The aim is to find the biaxial strain in the (110) plane that gives CaHfTiPbO6 (I-4) a strain normal to the plane of 0.7 %, to within 0.1 %. Runs with PET-MAD-S 1.6+D3(BJ) in UPET settle the question. Runs are available only at the following settings: -2, -1, +1 and +2 %.

A first run at +2 % yields -1.4 %.

At this point the value is too low. We know that a crystal that is stretched in a plane usually gets thinner across it. Following that, the next choice is -1 %, and the result is 0.7 %. That falls within the tolerance, which completes the search in two runs.